We search 13 aluminium-doped crystals for a substitution energy of 1.80 eV. The tolerance is 0.08 eV. Candidates are calculated one at a time with r2SCAN in the unnamed code.

Previous calculations already give one property for each candidate. That property is the change in volume per atom. The table shows it.

| candidate | crystal structure | defect | change in volume (%) |
|---|---|---|---|
| MgZn2O3 | I-4m2 | Al-doped, −2.4% biaxial strain in the (001) plane, cell of 30 atoms | -0.05 |
| Nb5Si3 | P6_3/mcm | Al-doped, cell of 32 atoms | 0.65 |
| TaSn2 | I4/mcm | Al-doped, cell of 24 atoms | 0.65 |
| Pt2Bi3Sb | R-3 | Al-doped, cell of 24 atoms | -0.87 |
| KHgAs | P6_3/mmc | Al-doped, cell of 24 atoms | -0.32 |
| ZrTiSi2 | Pmc2_1 | Al-doped, cell of 32 atoms | 0.77 |
| Ga3InSb2As2 | P3m1 | Al-doped, +1.6% biaxial strain in the (0001) plane, cell of 32 atoms | -0.03 |
| ZnSb2O4 | P4_2/mbc | Al-doped, cell of 28 atoms | -4.85 |
| Th2Sn3Bi3 | R-3m | Al-doped, cell of 32 atoms | -0.69 |
| VMo4Si2Ge | I4/mcm | Al-doped, cell of 32 atoms | 0.01 |
| GaFeCo2 | Heusler | Al-doped, cell of 32 atoms | -0.07 |
| Y2C3N6 | C2/m | Al-doped, cell of 33 atoms | 1.08 |
| Cd2SnO4 | Pbam | Al-doped, cell of 28 atoms | -2.79 |

We know something from earlier results. In aluminium-doped crystals, the substitution energy is mostly higher when the change in volume per atom is larger. The search uses this.

Starting with Al-doped ZrTiSi2, we obtain 0.82 eV. Too low. The next choice is Al-doped Y2C3N6, whose change in volume per atom is larger, at 1.08 %. Its result is 1.85 eV. That crystal meets the target of 1.80 eV. The search ends after two runs.